## Minimum direct gap of K2SiF6 (Fm-3m) as a function of biaxial strain in the (001) plane

At which biaxial strain in the (001) plane does the minimum direct gap of K2SiF6 (Fm-3m) come to 7.596 eV, within 0.009 eV? Calculations with PBE+D3 in CP2K 2026.2 give the answer. The crystal structures were relaxed beforehand with a different method, r2SCAN. Keep in mind that runs exist for 0, +0.75, +1.5 and +2.25 % only.

At 0 %, the first run gives 7.705 eV. The first run was made at an extreme setting, and the result was above the target. Only one side of the range is left to try. With +1.5 % the value is 7.590 eV. The result lies within the tolerance, and no further runs are needed. Between the runs, the value should pass exactly 7.596 eV at about +1.422 %, judging by interpolation.